We look for the strain along [11-20] under uniaxial stress at which the density of Co2Cu3AuSn6 (P312) reaches 9.149 g/cm³ within 0.005 g/cm³, and answer this with PBEsol calculations in GPAW. Only the settings 0, +1.2, +2.4 and +3.6 % are open to calculation.

The search begins at 0 %, where the result is 9.223 g/cm³. The value so far is too high. Since stretching a crystal usually lowers its density, the next run moves to +2.4 %, which gives 9.150 g/cm³. The value falls within the tolerance, and the search concludes here.